Which of 11 crystals that contain hafnium has a formation energy of -0.642 eV/atom, to within 0.100 eV/atom? To answer this, the formation energy is calculated for individual candidates in turn, using LDA in VASP.

For each candidate, the mean nearest-neighbour distance is already known from previous calculations and is listed below.

| candidate | structure | mean nearest-neighbour distance (Å) |
|---|---|---|
| HfC | zinc blende | 2.1475 |
| HfTiN2 | P-6m2 | 2.1521 |
| Hf2TiTaO8 | Pmmm | 2.0043 |
| Hf2TaNbCN3 | P4mm | 2.1853 |
| Hf3TiMo2N6 | P-62m | 2.1571 |
| BaHf2PbO6 | P4/mmm | 2.2151 |
| Zr3HfSi4 | Pm | 2.5701 |
| Hf2TiCN2 | P-3m1 | 2.1961 |
| HfTiSiGeO8 | I-4m2 | 1.7353 |
| ZrHfPb2 | Pmma | 2.9625 |
| HfNF | half-Heusler | 2.1920 |

For crystals that contain hafnium, earlier results indicate that the formation energy is mostly higher where the mean nearest-neighbour distance is larger. This trend is used to select the next candidate.

The first candidate is Hf2TiCN2, whose formation energy comes out as -1.797 eV/atom.

With the result too low, a candidate with a larger mean nearest-neighbour distance is selected, namely Zr3HfSi4 at 2.5701 Å. It yields -0.993 eV/atom.

To raise the result, the next crystal has a larger mean nearest-neighbour distance: ZrHfPb2, at 2.9625 Å. Its calculation gives -0.143 eV/atom.

The results to date indicate that the sought crystal would have its mean nearest-neighbour distance in the range 2.5701 Å to 2.9625 Å. This follows from the rule that directed the search. Of the candidates still untried, none falls within this range. The best result obtained was -0.993 eV/atom, for Zr3HfSi4.